The minimum direct gap of SrMgHfTiO6 (F-43m) is to reach 1.73 eV, within 0.01 eV, by a suitable choice of pressure. Calculations with PBEsol in VASP 6.6.1 find it. Only the settings 0, 2, 4 and 8 GPa can be used for runs.

A first run at 0 GPa yields 1.60 eV. Too low already at the end setting: this leaves only the settings on one side. Trying 4 GPa next gives 1.66 eV. A straight line through the last two runs reaches the target at about 8.7 GPa. The nearest available setting is 8 GPa, which gives 1.73 eV. This matches 1.73 eV within the tolerance, which ends the search.